Among 10 crystals of the CsCl type, we look for one with a lattice parameter a of 3.27 Å, within 0.04 Å. The lattice parameter a is calculated for one candidate at a time with PBEsol in VASP. Each candidate comes with a known mean atomic mass, as listed here.

| candidate | mean atomic mass (u) |
|---|---|
| BiAs | 142.0 |
| GaAs | 72.3 |
| KF | 29.0 |
| NaF | 21.0 |
| TaSi | 104.5 |
| MoSe | 87.5 |
| MnHg | 127.8 |
| PbTe | 167.4 |
| TlI | 165.6 |
| TiH | 24.4 |

For crystals of the CsCl type, earlier results suggest a useful rule: where the mean atomic mass is higher, the lattice parameter a is mostly larger too. This helps decide which candidate to try.

Starting with TlI, we find a lattice parameter a of 4.14 Å.

This is too high, so the next candidate should have a lower mean atomic mass: GaAs, with 72.3 u. It gives 3.31 Å.

This result is within the tolerance, and so this crystal is the answer to the search.